We looked for the biaxial strain in its plane that brings the band gap of Hf3TeSe5 (single layer) to 0.24 eV (tolerance 0.03 eV), calculating with PW91 in SIESTA. The geometries used here come from an earlier relaxation with PBE. We can carry out calculations at -2.4, 0, +1.2 and +2.4 %, and at no other settings.

At +2.4 % the result is 0.54 eV.

Starting from an extreme setting gave a value above the target. That leaves only the settings on one side, and 0 % comes next, at 0.26 eV. This is close enough to 0.24 eV, and the search ends after two runs.